# Worked example: searching crystals that contain tin for a target maximum zone-centre phonon frequency without LO shift

We are looking for a maximum zone-centre phonon frequency without LO shift of 333 cm⁻¹, within 20 cm⁻¹, among 12 crystals that contain tin. The maximum zone-centre phonon frequency without LO shift is calculated for one crystal at a time, with PBE+D3(BJ) in VASP 6.6.1.

From earlier calculations we already know the volume per atom of every candidate:

```
candidate,structure,volume per atom (Å³)
ZrSnS4,P2/m,22.30
CdSnS2,Cm,22.03
SnPbSb2,R3m,40.06
GeSnS4,P2/m,20.92
SnPbCl6,R3,29.44
ZrSn4S10,P-3m1,22.36
MgSnO2,I4mm,17.03
SnO2,P6_3mc,13.27
GeSnSe2S2,Pm,22.40
HgSnSe2,Cm,26.30
SnPN3,Amm2,13.80
KInSn,half-Heusler,32.95
```

Among crystals that contain tin, a larger volume per atom has mostly gone with a lower maximum zone-centre phonon frequency without LO shift in earlier results, which tells us where to look.

Our first calculation is for ZrSn4S10, and it gives a maximum zone-centre phonon frequency without LO shift of 354 cm⁻¹. Too high a result points to a larger volume per atom, and GeSnSe2S2, at 22.40 Å³, is calculated next, yielding 329 cm⁻¹. So this crystal is the one we were looking for.